### Finding the share of Ga replaced by Al that gives Ga4Te2SeS (P3m1) its wanted lattice parameter a

Calculations with PBE+D3(BJ) in ABINIT 10.8.3 tell us at which share of Ga replaced by Al the lattice parameter a of Ga4Te2SeS (P3m1) equals 3.880 Å within 0.002 Å. Only the settings 0, 25, 50, 75 and 100 % are available for a run, and the search stays within them.

The search begins at 75 %, which gives 3.862 Å. Too low, and with only one run we cannot yet choose a direction. At 25 %, the second run yields 3.888 Å. A linear estimate gives about 40 %. Since 50 % is the nearest available setting, we run it and get 3.880 Å. The search ends here, since the result matches 3.880 Å within the tolerance.